The search concerns which of 10 crystals that contain lead has a shear modulus of 28.75 GPa to within 1.00 GPa. Candidates are evaluated one by one using PET-OMat-S in UPET. The following table lists the candidates together with their volume per atom, taken from earlier calculations.

\begin{tabular}{lrr}
\hline
candidate & structure & volume per atom (Å³) \\
\hline
Ge7Pb & Pmm2 & 26.151 \\
CrPbO2 & P4/mmm & 14.991 \\
ScVPb2O6 & P4/mmm & 13.014 \\
Fe2Co4GePb & P4/mmm & 12.897 \\
Pb4TeS3 & Pm-3m & 29.386 \\
VPb2AsO6 & P4/mmm & 12.451 \\
BaZn4Pb7S12 & Pm & 25.002 \\
PbSb & rock salt & 32.287 \\
CdW6PbSe6 & P-6 & 22.207 \\
Si5Ge4Pb3C4 & Pm & 18.116 \\
\hline
\end{tabular}

Earlier results for crystals that contain lead show that a larger volume per atom mostly goes with a lower shear modulus, and this trend is used to guide the choice of candidates.

1. The first candidate, CdW6PbSe6, yields a shear modulus of 19.79 GPa.
2. A smaller volume per atom is sought next because the value is too low, and Si5Ge4Pb3C4, with a volume per atom of 18.116 Å³, gives 29.07 GPa.

This result is within the tolerance, so this crystal was identified as the one sought.